The target is a band gap of 0.810 eV, within 0.030 eV. There are 8 crystals of space group Cm that contain sulfur to choose from. Each is calculated in turn with PBE+D3(BJ) in VASP. Before these calculations, the structures had been relaxed with PBEsol. For each candidate, the known mean atomic mass is shown in the table.

```
candidate    mean atomic mass (u)
Zn5CdTeSeS4                  64.5
Zn5CdSe2S4                   60.5
Mg2Cd2Se3S                   67.8
Li3AlGa2S5O                  30.3
Mg2Cd2SeS3                   56.1
Zn5CdTe2S4                   68.6
MgCdSeS                      61.9
Cu5TeS4                      57.4
```

Among crystals of space group Cm that contain sulfur, a higher mean atomic mass mostly goes with a smaller band gap. This follows from earlier results and guides the search. The first candidate is Mg2Cd2SeS3. Its band gap comes out at 1.911 eV. The result is above the target. The next choice is Zn5CdTe2S4, with a higher mean atomic mass of 68.6 u. It gives 0.794 eV. This matches the target of 0.810 eV. The search stops with this crystal.